Which of 10 films that contain gallium has an electron affinity of 3.810 eV, within 0.070 eV? The electron affinity is calculated for one candidate at a time with PBEsol in Quantum ESPRESSO. Known from earlier work, the band gap of each candidate is shown below.

| candidate | crystal structure | film | band gap (eV) |
|---|---|---|---|
| Ga6As5P(010) | Cm | 11.9 Å | 0.8 |
| ScAlGa2O6(100) | – | 12 Å, Sc at the surface | 3.5 |
| Ga2InSb2P(010) | Imm2 | 4.3 Å | 0.2 |
| Al2GaP2N(11-20) | P3m1 | 7.3 Å | 1.4 |
| Al3Ga2AsP4(010) | Cm | 3.9 Å | 1.9 |
| Ga3In2P5(11-20) | R3m | 7.9 Å | 1.2 |
| Al4GaP5(100) | I-4 | 17.3 Å | 0.9 |
| Ba3GaN3(0001) | P6_3/m | 8.5 Å | 0.6 |
| GaIn2As2N(100) | Imm2 | 3.8 Å | 1.5 |
| GaP(110) | zinc blende | 5.8 Å | 0.3 |

Earlier results for films that contain gallium show that those with a larger band gap mostly have a smaller electron affinity. This guides the choice among the candidates.

We begin with Ga6As5P(010). Its electron affinity comes out as 4.109 eV. Too high. The next candidate should have a larger band gap, so we take Ga3In2P5(11-20) (1.2 eV). Its result is 4.108 eV. Since the value exceeds the target, GaIn2As2N(100) follows, with a larger band gap of 1.5 eV. It yields 3.856 eV. This result lies within the tolerance, which identifies the crystal being searched for.